The question addressed is which of 16 nitrogen-doped crystals reaches a substitution energy of 3.37 eV, within 0.30 eV. The substitution energy is obtained candidate by candidate from SevenNet-l3i5 calculations in SevenNet.

The candidates and their change in volume per atom, as known from earlier calculations, are given in the table below.

```
candidate   crystal structure                                                               defect  change in volume (%)
ThB2C                    R-3m                                            N-doped, cell of 24 atoms                  -0.9
Zr2InC               P6_3/mmc                                            N-doped, cell of 32 atoms                  -0.8
La2O3                  P6/mmm    N-doped, +2% biaxial strain in the (0001) plane, cell of 30 atoms                   0.1
BaCaTi2O6                Amm2                                            N-doped, cell of 30 atoms                   0.0
ReO3                ReO3 type                                            N-doped, cell of 32 atoms                   0.3
Y2CO                     R-3m                                            N-doped, cell of 28 atoms                  -0.2
GeSn3O8                  Immm                                            N-doped, cell of 24 atoms                   0.8
TiO2                       C2                                            N-doped, cell of 24 atoms                   1.1
Hf3Nb2C5                 R-3m                                            N-doped, cell of 30 atoms                  -0.2
Ba3ZrTi2O9               Cmm2                                            N-doped, cell of 30 atoms                   0.5
AlInO3               P6_3/mmc                                            N-doped, cell of 30 atoms                   0.8
Ba2ZrHfO6              P4/mmm                                            N-doped, cell of 30 atoms                   0.7
Cu2O                    Pn-3m                                            N-doped, cell of 24 atoms                   0.1
Ta2O5                    Cmmm                                            N-doped, cell of 28 atoms                   0.4
ZrTa6C7                  R-3m                                            N-doped, cell of 42 atoms                  -0.3
SiGe                    P-6m2  N-doped, +0.8% biaxial strain in the (0001) plane, cell of 36 atoms                  -2.0
```

The choice of candidates is guided by earlier results for nitrogen-doped crystals, in which a larger change in volume per atom mostly accompanies a higher substitution energy.

Starting with N-doped ZrTa6C7, one obtains a substitution energy of -1.29 eV. Since the result is too low, the search moves to a larger change in volume per atom. The candidate N-doped TiO2, whose change in volume per atom is 1.1 %, gives 4.67 eV. The value is above the target. A smaller change in volume per atom is therefore sought, and N-doped Ba2ZrHfO6 (0.7 %) is calculated next, giving 5.34 eV. For N-doped Ba2ZrHfO6 the result departs from the target rather than approaching it. The change in volume per atom therefore cannot be the sole guide, and further candidates are examined. Since the result is too high, the search moves to a smaller change in volume per atom. The candidate N-doped La2O3, whose change in volume per atom is 0.1 %, gives 4.92 eV. As the result exceeds the target, the next candidate should have a smaller change in volume per atom. N-doped Y2CO, at -0.2 %, is chosen and yields 3.27 eV. It is thus the crystal that was sought, and the search ends here.